# Screening crystals that contain gallium by band gap

This report follows a search among 8 crystals that contain gallium. The target is a band gap of 3.06 eV within 0.10 eV, and we calculate each candidate with PBE+D3(BJ) in GPAW. Before these calculations, PBE relaxes all crystal structures.

Each candidate comes with a known mean atomic mass, listed below.

| candidate | structure | mean atomic mass (u) |
|---|---|---|
| Ga3As2N | I-4m2 | 62.17 |
| AlGaN2O8 | C2 | 21.06 |
| Ga2AsP | P3m1 | 61.34 |
| GaAlN2 | Ima2 | 31.18 |
| AlGaSbP | Pmm2 | 62.36 |
| Al2GaBN4 | Ama2 | 23.82 |
| Al2GaInSb4 | Cm | 90.69 |
| AlGa2InO6 | Cm | 37.72 |

Earlier results for crystals that contain gallium show that those with a higher mean atomic mass mostly have a smaller band gap, and this guides the choice.

For Al2GaInSb4, the first candidate, we get 0.20 eV.

We are below the target and move to a lower mean atomic mass: AlGa2InO6, at 37.72 u, yields 1.68 eV.

To bring the value up, we take Al2GaBN4, a crystal with a lower mean atomic mass of 23.82 u. The result is 3.01 eV.

This is the crystal in question, and the search ends after three runs.